The task: find the biaxial strain in the (001) plane that gives TaNb2VN4 (Pmm2) a mean nearest-neighbour distance of 2.1777 Å, within 0.0020 Å. We calculate with r2SCAN+rVV10 in VASP. Our data set gives results at 0, +1, +2 and +3 % only.

We begin with 0 %. This gives 2.1728 Å. Here stretching a crystal usually moves its atoms apart. Our result is too low, so +1 % is the sensible next step. It yields 2.1808 Å. Two neighbouring settings, 0 % and +1 %, enclose the target of 2.1777 Å. Still, both results miss the tolerance, and no setting lies between them. We take +1 % as the closest, at 2.1808 Å. The straight-line estimate for the target is about +0.6 %.